### Searching among films that contain oxygen for a given minimum direct gap

Which of 12 films that contain oxygen has a minimum direct gap of 2.101 eV, within 0.100 eV? The minimum direct gap is calculated with r2SCAN+rVV10 in the unnamed plane-wave code, one candidate at a time.

Table: mean nearest-neighbour distance of each candidate, from earlier calculations.

| candidate | crystal structure | film | mean nearest-neighbour distance (Å) |
|---|---|---|---|
| Sr3SiO(100) | Pnma | 3.5 Å | 2.5711 |
| Sn3PbO8(010) | Cmmm | 10.4 Å | 2.0340 |
| TaVO5(010) | P2_1/m | 7.5 Å | 1.7610 |
| SrW2O6(010) | C2/m | 17.6 Å | 1.9392 |
| Na2GaCoO4(010) | C2/m | 5.9 Å | 1.9680 |
| CdO(001) | P4_2/mnm | 5.4 Å | 2.1353 |
| InGaZnO4(11-20) | R3m | 6.7 Å | 1.9286 |
| LiNbO3(11-20) | R3c | 5.1 Å | 1.8513 |
| Y2Si2O7(110) | C2/m | 5.4 Å | 1.7285 |
| HfGeO4(101) | I4_1/a | 8.8 Å | 1.8109 |
| Mg2ZnHgO4(010) | Amm2 | 15.9 Å | 1.9684 |
| ZrGe2O6(10-11) | P-31m | 12.4 Å | 1.8675 |

Guide for the choice: in earlier results for films that contain oxygen, the minimum direct gap was mostly smaller where the mean nearest-neighbour distance was larger.

The first candidate is Mg2ZnHgO4(010), with a minimum direct gap of 0.819 eV. The value falls short of the target, so the next candidate has a smaller mean nearest-neighbour distance. TaVO5(010), at 1.7610 Å, gives 2.090 eV. This crystal matches the target value 2.101 eV, so the search stops after two runs.